Calculations with PBE+D3(BJ) in GPAW 26.7.0 are used to find out at which strain along [1-100] under uniaxial stress the mean nearest-neighbour distance of Si4PbC7 (P-6) equals 1.7037 Å, within 0.0007 Å. Only the following settings are available for runs: -1.5, -0.75, 0, +0.75 and +1.5 %.

A first calculation at 0 % yields 1.6993 Å. Because stretching a crystal usually moves its atoms apart, a result that is too low points toward +1.5 %. Running at +1.5 %, we obtain 1.7040 Å. We have reached the target of 1.7037 Å within the tolerance, which ends the search.